Among 10 crystals that contain gallium, we look for one whose maximum zone-centre phonon frequency without LO shift is 408.43 cm⁻¹, allowing 20.00 cm⁻¹. Each candidate's maximum zone-centre phonon frequency without LO shift is calculated in turn using optB88-vdW in SIESTA 5.4.2. The mean atomic mass is already known for every candidate and is listed below:

| candidate | structure | mean atomic mass (u) |
|---|---|---|
| GaBN2 | R3m | 27.1 |
| GaInAs2 | P3m1 | 83.6 |
| Ga2AsP | P-4m2 | 61.3 |
| GaSn | I-4m2 | 94.2 |
| GaInN2 | R-3m | 53.1 |
| GaInP2 | P3m1 | 61.6 |
| GaInS2 | P-6m2 | 62.2 |
| GaCo | CsCl type | 64.3 |
| GaInS2 | R3m | 62.2 |
| GaBAsP | R3m | 46.6 |

To decide which candidate to try, we rely on earlier results for crystals that contain gallium, in which those with a higher mean atomic mass mostly have a lower maximum zone-centre phonon frequency without LO shift.

1. The search starts with GaInN2, for which the result is 526.55 cm⁻¹.
2. The value is too high. A higher mean atomic mass should help, so we take GaInP2, whose mean atomic mass is 61.6 u, and obtain 339.05 cm⁻¹.
3. On a straight line through the last two points, the target corresponds to a mean atomic mass of about 58.5 u. We therefore take Ga2AsP, whose mean atomic mass of 61.3 u is the closest left, and obtain 348.00 cm⁻¹.

After three runs, the search stops without finding the crystal it was meant to find. The rule behind the search and the values obtained so far place the wanted mean atomic mass between 53.1 u and 61.3 u, but no remaining candidate has a mean atomic mass in that range. Of the crystals computed, Ga2AsP came closest, with 348.00 cm⁻¹.